Among 12 crystals of three elements, one with a minimum direct gap of 1.7 eV, within 0.1 eV, is sought. Calculations with SCAN in VASP 6.6.1 are run one candidate at a time. Before these calculations, the structures had been relaxed with r2SCAN.

The candidates and their known mean atomic masses are listed below.

```
candidate  structure  mean atomic mass (u)
LaScO3          P3m1                    46
Al2InSb3        Imm2                    89
ZrGeO4        P2_1/c                    38
Al6MoO12         R-3                    24
Sc4GaN5         R-3m                    32
V2CdO6          C2/m                    34
Y3GaN4          R-3m                    49
TaAlO4          P2/c                    45
ZnGeP2         P-4m2                    50
Ag2SeBr6       Fm-3m                    86
Zn2As2O7        C2/m                    36
SiGeO4          Pnc2                    27
```

For crystals of three elements, earlier results link the mean atomic mass and the minimum direct gap. A higher mean atomic mass mostly means a smaller minimum direct gap. The choice of candidates follows this rule.

The search begins with Ag2SeBr6. Its minimum direct gap is 1.4 eV. The result is below the target. The next choice is ZnGeP2, with a lower mean atomic mass of 50 u. It gives 0.6 eV. Against the rule of thumb, ZnGeP2 gives a value further from the target. The mean atomic mass does not tell the whole story. We continue. Since the value is too low, we move to a lower mean atomic mass. The candidate is V2CdO6 (34 u), which gives 2.8 eV. Joining the last two results by a straight line points to a mean atomic mass near 42 u. TaAlO4 is nearest among those left, with 45 u, and gives 4.4 eV. TaAlO4 does not follow the rule of thumb. Its result lies further from the target, which shows that the mean atomic mass is not all that counts. The search continues. Since the value is too high, we move to a higher mean atomic mass. The candidate is Y3GaN4 (49 u), which gives 1.8 eV. This crystal meets the target. The search took five runs.